We search 13 crystals of three elements for one with a volume per atom of 11.3 Å³ to within 0.5 Å³, running AM05 calculations in VASP 6.6.1 one candidate at a time.

For every candidate, the mean atomic mass is already known and listed here.

```
candidate  structure  mean atomic mass (u)
MnCoPd2         Pmmm                    82
GaCuO2      P6_3/mmc                    41
Sc2GaN3       Cmc2_1                    34
CaSnN2          R-3m                    47
ZrHf3Se8       P-42m                   105
HfSiO4         F-43m                    45
GaFe2Co        F-43m                    60
InBiS2         P-6m2                    97
CoNiO2          R-3m                    37
CoNiSe2         R-3m                    69
PdRuSi4       P4/mmm                    53
Zr3TiO8        Pm-3m                    37
La3YO6          P3m1                    60
```

We let earlier results for crystals of three elements guide the choice. In those, the ones with a higher mean atomic mass mostly have a larger volume per atom.

We start with PdRuSi4, whose volume per atom comes out as 15.2 Å³.

We need to come down, so we try a lower mean atomic mass: CoNiO2 at 37 u, which gives 9.3 Å³.

From a straight line through the last two points, the target should sit at a mean atomic mass of about 42 u. GaCuO2, at 41 u, is the closest one left and gives 11.0 Å³.

This is close enough, so the search ends with this crystal after three runs.